**Screening of crystals of space group R-3m that contain antimony for a chosen elastic constant C12**

Calculations with PET-MAD-S 1.6 (UPET 0.3.1) were run on one candidate after the other to find which of 16 crystals of space group R-3m that contain antimony has an elastic constant C12 of 23.1 GPa, with a tolerance of 2.0 GPa. From earlier calculations, the mean nearest-neighbour distance is already known for every candidate. These values are collected below.

| candidate | mean nearest-neighbour distance (Å) |
|---|---|
| K4CdSb2 | 3.1870 |
| LiSbTe2 | 3.0289 |
| Ca2SbF | 2.9158 |
| ScGaSb2 | 2.8997 |
| K2NaAu3Sb2 | 3.0159 |
| Ga2SbBr | 2.8813 |
| LiSbS2 | 2.7154 |
| MgSn2Sb2 | 2.9699 |
| NaSbF4 | 2.2809 |
| MgAg4Sb2 | 2.8845 |
| Zn6Sb3As | 2.5895 |
| Y4GaSb | 3.0159 |
| V3BiSb | 2.6854 |
| Mg4GaSb | 2.7473 |
| SrZrSb2 | 3.0485 |
| Rb2KAu3Sb2 | 3.0634 |

In earlier results for crystals of space group R-3m that contain antimony, a larger mean nearest-neighbour distance usually came with a lower elastic constant C12. Candidates were selected with this in mind. Calculation starts with NaSbF4, which gives 50.4 GPa. The value lies above the target. The search therefore moves to Zn6Sb3As, whose mean nearest-neighbour distance of 2.5895 Å is larger, and obtains 43.0 GPa. Too high. A crystal with a larger mean nearest-neighbour distance is chosen, LiSbS2 (2.7154 Å), and gives 28.4 GPa. Joining the last two results by a straight line gives an estimated mean nearest-neighbour distance of about 2.7611 Å, and Mg4GaSb, with 2.7473 Å, is the closest candidate left. Its result is 24.4 GPa. Hence this crystal is the one being looked for, and no further candidates need to be examined.